For ScAl3N4 (Pm-3m), the minimum direct gap should come to 2.09 eV, within 0.01 eV. Calculations with PBE in the unnamed plane-wave code determine the pressure needed. Calculations are available only at the following settings: 0, 4, 8 and 12 GPa.

We start at 0 GPa and obtain 2.11 eV.

Starting at an extreme setting gave a value above the target. The remaining candidates therefore all lie on one side, and 4 GPa is tried next. The result is 2.08 eV. That falls within the tolerance, which ends the search. It took two runs in total.